At which biaxial strain in the (110) plane does the minimum direct gap of Mg2Si (antifluorite) reach 2.625 eV, to within 0.004 eV? We answer this with HSE06 calculations in VASP. Structure relaxation had been done separately, with r2SCAN. Runs are possible only at the following settings: -1, -0.5, 0, +0.5 and +1 %.

The first run, at +0.5 %, gives 2.499 eV.
The value is below the target. Since one run gives no direction, we try +1 % next, which gives 2.411 eV.
A linear estimate from the last two runs puts the target near −0.22 %. We run at 0 %, the closest setting available, and get 2.581 eV.
We are closer, but not there yet. Going further, to −0.5 %, gives 2.614 eV.
That moved toward the target but not far enough. The next run, at −1 %, gives 2.632 eV.
The search stops without a setting that hits 2.625 eV within the tolerance. The results for the neighbouring settings −1 % and −0.5 % bracket the target, and −1 % is the closer of the two, at 2.632 eV. A linear estimate places the target at roughly −0.81 %.